Target volume per atom of Zn4SiSnO8 (I-4): scan over biaxial strain in the (110) plane

We searched for the biaxial strain in the (110) plane that brought the volume per atom of Zn4SiSnO8 (I-4) to 12.81 Å³, within 0.01 Å³, using PET-OMat-S calculations in UPET. Runs could be carried out only at -1.5, -1, -0.5 and 0 %.

The first run, at 0 %, gave 12.91 Å³.

The value at that point was too high. Since stretching a crystal usually gives it more volume, the next run used -1 %, which gave 12.77 Å³.

From the last two runs, a linear estimate placed the target near -0.71 %. We used the closest available setting, -0.5 %, and obtained 12.84 Å³.

No setting met the requirement. The neighbouring settings -1 % and -0.5 % gave results on either side of 12.81 Å³, and both were outside the tolerance. -0.5 % came closest, at 12.84 Å³, and linear interpolation placed the target at roughly -0.71 %.